# Selecting from films with (11-20) faces that contain arsenic on the basis of ionisation energy

Using Quantum ESPRESSO 7.5 at the LDA level, we calculate the ionisation energy of 10 films with (11-20) faces that contain arsenic one at a time until a value of 5.047 eV, within 0.020 eV, is found.

For each candidate, the band gap is already available from earlier calculations and is reported below.

| candidate | crystal structure | film | band gap (eV) |
|---|---|---|---|
| AlGa4As3P2(11-20) | R3m | 7.8 Å | 1.0 |
| CdHgAsI(11-20) | R3m | 4.4 Å | 2.3 |
| Ga2In2As3P(11-20) | R3m | 4.1 Å | 1.6 |
| GaAl3As4(11-20) | R3m | 4.0 Å | 1.7 |
| Al2In3AsP4(11-20) | R3m | 8.1 Å | 1.2 |
| Al2SbAs(11-20) | R3m | 18.7 Å | 0.5 |
| AlB3As2P2(11-20) | R3m | 6.8 Å | 0.5 |
| Ga4SbAsP2(11-20) | – | 8 Å, As at the surface | 0.9 |
| Ga3As2N(11-20) | P3m1 | 5.6 Å | 0.6 |
| AlIn4As2P3(11-20) | R3m | 8.2 Å | 1.1 |

Previous results for films with (11-20) faces that contain arsenic reveal a positive correlation: those with a larger band gap mostly exhibit a higher ionisation energy. This informs the order of evaluation.

For the first candidate, AlGa4As3P2(11-20), the calculated ionisation energy is 5.338 eV.

As this exceeds the target, a crystal with a smaller band gap is chosen next: Al2SbAs(11-20), with 0.5 eV, which gives 5.042 eV.

The result agrees with 5.047 eV within the tolerance, so this crystal is the one sought.